## A search among crystals of space group Pm for a chosen effective electron mass

Which of 14 crystals of space group Pm has an effective electron mass of 0.504 mₑ, within 0.030 mₑ? We calculate the effective electron mass with PBE+D3(BJ) in GPAW 26.7.0, one candidate at a time. From earlier calculations we already know the minimum direct gap of every candidate, as the following table shows.

| candidate | minimum direct gap (eV) |
|---|---|
| Al2Ga2AsP3 | 1.40 |
| ZrPtSe2S2 | 0.63 |
| HfTiAs2Br2 | 0.99 |
| TaReS4 | 1.37 |
| In4TeSe2S | 0.36 |
| Sb4Se3SI4 | 1.39 |
| W2Mo2Se3S5 | 1.25 |
| Bi4Te3Se2S | 0.60 |
| Au2PH2Cl | 0.63 |
| Ga4Te2SeS | 0.60 |
| Sb4Te3Se3 | 0.49 |
| Ta2Re2Se3S5 | 1.24 |
| In8Te2Se3S3 | 0.45 |
| PtSnSeS3 | 0.84 |

Among crystals of space group Pm, a larger minimum direct gap has mostly gone with a larger effective electron mass in earlier results. This guides which candidate to try next.

The first candidate is Bi4Te3Se2S, and its effective electron mass comes out as 0.130 mₑ.

Since the result is below the target, the next candidate should have a larger minimum direct gap. We choose HfTiAs2Br2 (0.99 eV), which gives 1.105 mₑ.

From a straight line through the two most recent results, the target corresponds to a minimum direct gap of about 0.75 eV. The closest remaining crystal is PtSnSeS3 (0.84 eV), with a result of 0.721 mₑ.

Since the result is above the target, the next candidate should have a smaller minimum direct gap. We choose ZrPtSe2S2 (0.63 eV), which gives 0.507 mₑ.

That is within the tolerance, so the search ends with this crystal.